Among 13 crystals of space group P-4m2, we want one whose maximum zone-centre phonon frequency without LO shift comes to 169.8 cm⁻¹, within 20.0 cm⁻¹. The calculations use MACE-MPA-0 in MACE 0.3.16, one candidate at a time.

Each candidate's mean nearest-neighbour distance is known from earlier calculations, as shown in this table:

```
candidate,mean nearest-neighbour distance (Å)
Mn2Au3Ir3,2.748
RbCaScN2,2.474
V3Mn3Ga2N2,2.107
CuAgH2O2,1.435
La3Zr3In2C2,2.584
Si3Ge,2.383
ZrTa2GeO8,2.069
Hf2TiTaO8,2.010
Mg2Co3Pt3C2,2.120
La2CuAgGe4,2.814
Mn2TeSe,2.635
MgZn3O4,1.999
Y2AlInN4,2.136
```

Here is a helpful pattern from earlier results: among crystals of space group P-4m2, the maximum zone-centre phonon frequency without LO shift mostly falls as the mean nearest-neighbour distance rises. So we let the mean nearest-neighbour distance guide our choice. First we calculate Mg2Co3Pt3C2 and get a maximum zone-centre phonon frequency without LO shift of 577.5 cm⁻¹. Too high. So we look for a larger mean nearest-neighbour distance and choose Si3Ge, at 2.383 Å. Its result is 397.1 cm⁻¹. Following a straight line through the two latest results, we want a mean nearest-neighbour distance near 2.714 Å. Mn2Au3Ir3, with 2.748 Å, is the closest one left. It gives 209.4 cm⁻¹. To bring the value down, we go to a crystal with a larger mean nearest-neighbour distance: La2CuAgGe4, at 2.814 Å. This gives 180.2 cm⁻¹. So this is the crystal we were looking for, and the search stops here after four runs.